The goal here is to find, among 11 crystals that contain phosphorus, one with a band gap of 1.75 eV, within 0.07 eV. Candidates were calculated one after another with r2SCAN in VASP 6.6.1. The geometries used here come from an earlier relaxation with PBE, not with the method that produced the tabulated values.

The mean atomic mass of every candidate is already known and is listed below.

| candidate | structure | mean atomic mass (u) |
|---|---|---|
| B2PN | P-4m2 | 16.65 |
| CsMn2P2 | I4/mmm | 60.95 |
| AlInBAs2P | C222_1 | 55.57 |
| Ta2Nb3P5 | Amm2 | 79.55 |
| Al3In2As3P2 | R3m | 59.73 |
| AlGa5Sb3P3 | Cm | 69.48 |
| AlGaIn2AsP3 | R3m | 61.77 |
| Ga8AsP7 | F-43m | 53.10 |
| BaSr2P2O8 | R-3m | 38.65 |
| TaNbP4 | Cm | 66.29 |
| NaPH6 | R-3m | 7.50 |

Earlier results for crystals that contain phosphorus show that those with a higher mean atomic mass mostly have a smaller band gap. This guides the choice of the next candidate.

The search begins with AlInBAs2P, which gives 0.77 eV.

That is too low, so a crystal with a lower mean atomic mass comes next: Ga8AsP7, with a mean atomic mass of 53.10 u. It gives 1.73 eV.

So this is the crystal we were after, and no further candidates need checking.